We now use SevenNet and SevenNet-l3i5 to find out at what biaxial strain in the (110) plane the strain normal to the plane of Ta4N5 (I4/m) comes to 1.1 %, allowing a tolerance of 0.2 %. You cannot pick any setting you like, though. A run can be carried out at -2, -1, +1 and +2 % only.

Our first calculation is at +1 %. The result is -0.9 %. At the moment the value is too low. It helps to recall that a crystal that is stretched in a plane usually gets thinner across it. Following this, we choose -2 %, and the result is 2.2 %. Fitting a straight line to the last two runs puts the target at about -0.9 %. Running at the nearest available setting, -1 %, we obtain 1.1 %. This is within the tolerance, so the search ends here.